## Candidates from crystals that contain manganese for a required density

Aim: among 10 crystals that contain manganese, find one with a density of 8.2 g/cm³ (tolerance 0.2 g/cm³). Each candidate is calculated in turn with SevenNet-0, using SevenNet 0.13.0. Before starting, the mean atomic mass of each crystal is available, as follows.

| candidate | mean atomic mass (u) |
|---|---|
| TaMnZnAl9 (P-6m2) | 45.3 |
| Na2MnZnSb2 (P-4m2) | 68.3 |
| MnCo2Sb (Heusler) | 73.6 |
| MnFe2Ni (Pmmm) | 56.3 |
| MnCu2SnSe4 (I-42m) | 77.1 |
| MnIr3 (Cu3Au type) | 157.9 |
| TiMnCo (Imma) | 53.9 |
| TiMn2 (P6_3/mmc) | 52.6 |
| MnS (rock salt) | 43.5 |
| MnPdAs (P-62m) | 78.8 |

For crystals that contain manganese, a higher mean atomic mass has mostly gone with a higher density in earlier results. This guides the choice here. First candidate: TiMnCo, density 7.3 g/cm³. Going to a higher mean atomic mass because the value is too low: MnFe2Ni, mean atomic mass 56.3 u, result 7.9 g/cm³. The value is too low, so the next pick has a higher mean atomic mass. Na2MnZnSb2, with 68.3 u, gives 4.5 g/cm³. The result for Na2MnZnSb2 moved away from the target, against the rule of thumb, so mean atomic mass is not all that counts. Carrying on. Result below target. Next candidate MnPdAs, whose mean atomic mass of 78.8 u is higher. It gives 8.1 g/cm³. Match found: this is the crystal that was looked for. Search closed.